Which of 14 films with (11-20) faces has a surface energy of 2.194 J/m², within 0.070 J/m²? We calculate the surface energy one candidate at a time with PBE in Quantum ESPRESSO. From earlier calculations we already know the mean nearest-neighbour distance of every candidate. The table collects these values.

| candidate | crystal structure | film | mean nearest-neighbour distance (Å) |
|---|---|---|---|
| Rb2LiFeF6(11-20) | P-3m1 | 9.1 Å | 2.0986 |
| LaLuO3(11-20) | P3m1 | 7.5 Å | 2.1657 |
| SnPb4Se3S2(11-20) | R-3m | 8.6 Å | 2.7811 |
| CaHfO2F2(11-20) | R3m | 7.4 Å | 2.0912 |
| ScAlN2(11-20) | P3m1 | 8.3 Å | 1.9129 |
| BN(11-20) | wurtzite | 8.9 Å | 1.5120 |
| MgZnCdO3(11-20) | P3m1 | 6.3 Å | 1.9879 |
| Al4AsP3(11-20) | R3m | 5.9 Å | 2.3678 |
| Cs2O(11-20) | R-3m | 6.4 Å | 2.6408 |
| Ti4InSbC2(11-20) | P-6m2 | 4.8 Å | 2.2548 |
| CaMg2Bi2(11-20) | P-3m1 | 9.6 Å | 2.9819 |
| MnCoPb(11-20) | P6_3/mmc | 4.5 Å | 2.5464 |
| CaAl2Si2(11-20) | P-3m1 | 8.3 Å | 2.5816 |
| CuAuSnBi(11-20) | P3m1 | 4.4 Å | 2.6185 |

To choose candidates, we use a trend from earlier results: among films with (11-20) faces, a larger mean nearest-neighbour distance mostly comes with a lower surface energy. A first calculation for CaAl2Si2(11-20) yields 0.863 J/m². We need a smaller mean nearest-neighbour distance and take ScAlN2(11-20), with 1.9129 Å. It returns 1.389 J/m². The value lies below the target, so the next candidate has a smaller mean nearest-neighbour distance: BN(11-20) at 1.5120 Å, giving 2.197 J/m². The result satisfies the target 2.194 J/m², so the search ends here. It takes three runs.